Screening crystals of space group Fm-3m for a given refractive index

Which of the 10 crystals of space group Fm-3m has a refractive index of 1.70, to within 0.02? Calculations with LDA in Quantum ESPRESSO answer this, taking one candidate at a time. All calculations use structures previously relaxed with PBEsol.

Known band gap of the candidates (earlier calculations):

<table>
<tr><th>candidate</th><th>band gap (eV)</th></tr>
<tr><td>Sr2ZrTiO6</td><td>2.414</td></tr>
<tr><td>Cs2GeCl6</td><td>1.998</td></tr>
<tr><td>Cs2NaLaCl6</td><td>4.984</td></tr>
<tr><td>Rb2SiF6</td><td>7.029</td></tr>
<tr><td>Cs2SiF6</td><td>7.019</td></tr>
<tr><td>CsKCd2Cl6</td><td>1.480</td></tr>
<tr><td>Cs2NaYCl6</td><td>4.930</td></tr>
<tr><td>Cs2LiLaCl6</td><td>4.820</td></tr>
<tr><td>Cs3AlF6</td><td>6.313</td></tr>
<tr><td>Cs2PtCl6</td><td>1.871</td></tr>
</table>

The choice is guided by earlier results for crystals of space group Fm-3m, in which a larger band gap was mostly accompanied by a lower refractive index. Calculation begins with Cs2GeCl6, which gives 1.75. Since the value lies above the target, Cs2LiLaCl6 is chosen for its larger band gap of 4.820 eV. It yields 1.75. The result exceeds the target. The next candidate has a larger band gap: Cs2NaLaCl6 (4.984 eV), giving 1.68. This is the crystal sought. The search is complete after three runs.